The task here is to find the biaxial strain in the (0001) plane that brings the effective hole mass of Mo2Se3S (P3m1) to 0.800 mₑ, with a tolerance of 0.010 mₑ. The answer comes from calculations with LDA using SIESTA 5.4.2. Calculations are available only at the following settings: -1, 0, +1 and +2 %.

The first run, at -1 %, gives 0.984 mₑ. Since the first run already sat at one end of the range of settings and its value was too high, the remaining candidates all lie on one side of it. Of these, 0 % comes next, and it gives 0.894 mₑ. A linear estimate from the last two runs puts the target at about +1.0 %. The nearest setting we can use is +1 %, and it gives 0.795 mₑ. That is close enough to 0.800 mₑ, and the search stops after three runs.